The lattice parameter c of ZrPbAsN (P3m1) as a function of pressure

For ZrPbAsN (P3m1), which pressure brings the lattice parameter c to 8.464 Å, give or take 0.010 Å? We find out by running rev-vdW-DF2 in VASP. Only the settings 0, 1, 2 and 4 GPa can actually be computed here.

We start at 0 GPa and get 8.596 Å. We are too high at the moment. Recall that pressure usually shortens the lattice parameters. Following that, we try 2 GPa next, which gives 8.496 Å. Right direction, too small a step. Going on to 4 GPa gives 8.426 Å. So the search ends without a match. Between 2 GPa and 4 GPa the result crosses 8.464 Å, yet both results miss the tolerance. We report 2 GPa, which gives 8.496 Å, as the closest. A linear estimate puts the target at about 2.9 GPa.